At which pressure does the lattice parameter a of AlBiS3 (R3c) come to 6.7218 Å, within 0.0020 Å? I answered this with optB88-vdW calculations in SIESTA. The settings are limited to 0, 0.5, 1 and 1.5 GPa, so any run has to use one of them.

My first run was at 0.5 GPa. It gave 6.7349 Å. At this point the result was too high. It is known that pressure usually shortens the lattice parameters, and that told me which side to search on. The next setting was 1.5 GPa, with a result of 6.7109 Å.

Drawing a straight line through the last two results, I expected the target near 1.05 GPa. The closest setting I could use was 1 GPa, which gave 6.7225 Å. Since this lies within the tolerance, no further runs were needed. The search took three runs in total.